For Hg4PbS5 (Imm2), we search for the biaxial strain in the (100) plane that yields an in-plane stress of 1.1 GPa, allowing a deviation of 0.1 GPa. Each trial is a calculation with PBE in Quantum ESPRESSO 7.5. For this question we are restricted to runs at -2, -1, +1 and +2 %.

At −1 %, the initial run gives a value of −0.6 GPa. The result up to this point is too low. It is known that more stretching needs more tensile stress, so the setting has to be shifted accordingly, and with +1 % the calculation gives 0.7 GPa. If the last two results are joined by a straight line, the target falls at about +1.6 %. The closest setting on offer is +2 %, which gives 1.3 GPa. The search ends without a suitable setting. The results for the neighbouring settings +1 % and +2 % lie on either side of the target of 1.1 GPa, but neither falls within the tolerance. The closer of the two is +2 %, with 1.3 GPa, and a straight line between the two results would reach the target at about +1.7 %.